# Volume per atom of MgAl2SnO6 (R32) as a function of pressure

Goal: find the pressure at which the volume per atom of MgAl2SnO6 (R32) equals 8.99 Å³ to within 0.03 Å³. Method: r2SCAN calculations in VASP. The available settings are 0, 4, 8 and 12 GPa. Values between them cannot be run.

At 0 GPa, the first run gives 9.51 Å³. The next run uses 4 GPa and gives 9.32 Å³. This choice follows from two facts: the value so far is too high, and pressure lowers the volume per atom.

A straight line through the last two runs reaches the target at about 10.9 GPa. The nearest available setting is 12 GPa, and it gives 9.00 Å³. This meets the target: at 12 GPa, the result is 9.00 Å³.